I sought the pressure at which the volume per atom of MoSi2 (I4/mmm) comes to 13.04 Å³ with a tolerance of 0.04 Å³, running SevenNet-l3i5 calculations in SevenNet 0.13.0 at several settings. The available data are limited to the settings 0, 3, 6, 9 and 12 GPa.

I started the search at 12 GPa, where the value comes out as 12.90 Å³.

It is known that pressure lowers the volume per atom. With the current value too low, this points me towards 9 GPa, where the result is 13.06 Å³.

With this result inside the tolerance, no further runs are needed. The search took two runs.

By interpolation, the setting that gives exactly 13.04 Å³ lies near 9.38 GPa.